To find which of 12 crystals of three elements has a band gap within 0.1 eV of 2.5 eV, I calculated the candidates in turn with HSE06, using VASP 6.6.1.

The mean atomic mass is already known for every candidate, and I list it below.

```
candidate,structure,mean atomic mass (u)
ScCuS2,I-42d,43.16
Ga2TeSe2,P1,85.00
Ga2Te2Se,Cc,94.72
NaNbO3,cubic perovskite,32.78
GePbTe2,Pm,133.76
LaAlO3,R-3c,42.78
Lu2NiO4,I4/mmm,67.52
Sr3SiO,Pnma,61.39
Ga4SbAs3,Cmc2_1,78.18
Rb2PtCl6,Fm-3m,64.30
Al2GaN3,Imm2,27.62
Sc2InN3,C2/c,41.13
```

Among crystals of three elements, a higher mean atomic mass has mostly gone with a smaller band gap in earlier results. I let that steer which candidate to try. First up was ScCuS2, at 2.3 eV. That was too low. I tried Sc2InN3 next, with a mean atomic mass of 41.13 u, which is lower, and found 2.5 eV. So this one fits, and I did not need to look further.